Task: find the pressure at which SrZr3O6 (R32) has a lattice parameter c of 12.600 Å, within 0.040 Å. The runs use MACE-MPA-0+D3(BJ) in MACE 0.3.16. Runs are possible only at 0, 5, 10 and 15 GPa.

We begin at 0 GPa and get 13.427 Å. The current value is too high. Physics tells us that pressure usually shortens the lattice parameters. This points to 5 GPa, which gives 13.157 Å. The last two runs give a straight line. It reaches the target at about 15.3 GPa. We run at 15 GPa, the nearest setting, and get 12.593 Å. The result is close enough to 12.600 Å. The search ends after three runs.

The table below lists all runs in the order in which they were made.

```
pressure (GPa)   c (Å)
0               13.427
5               13.157
15              12.593
```